Using MACE-MPA-0 in MACE 0.3.16, I search for the biaxial strain in the (11-20) plane at which the density of Sc3GaCu2O8 (R-3m) equals 4.678 g/cm³, within 0.020 g/cm³. I can only run the calculation at the following settings: -3, -1.5, 0, +1.5 and +3 %.

My first run is at 0 %. The result is 4.607 g/cm³. My result is too low at this point. Since stretching a crystal usually lowers its density, the next setting should be −3 %. It gives 4.764 g/cm³.

A linear estimate based on the last two runs gives about −1.4 %. Since −1.5 % is the nearest setting available, I run it and find 4.686 g/cm³. This is within the tolerance, so the search ends here.